Question: at which pressure does the mean nearest-neighbour distance of GaFe6Sn (P-6m2) reach 2.5246 Å, within 0.0010 Å? Calculations with PBE in GPAW answer it. Runs are possible only at the following settings: 0, 2.5, 5 and 7.5 GPa.

At 0 GPa the first run gives 2.5336 Å. 5 GPa is chosen next, because the value is too high and pressure usually brings the atoms closer together. It gives 2.5171 Å. Drawing a straight line through the last two results puts the target near 2.7 GPa. The run at 2.5 GPa, the nearest setting, gives 2.5250 Å. The result is close enough to 2.5246 Å, and the search is complete after three runs.

All runs described above, in the order they were made:

```
pressure (GPa)  mean nearest-neighbour distance (Å)
0                                            2.5336
5                                            2.5171
2.5                                          2.5250
```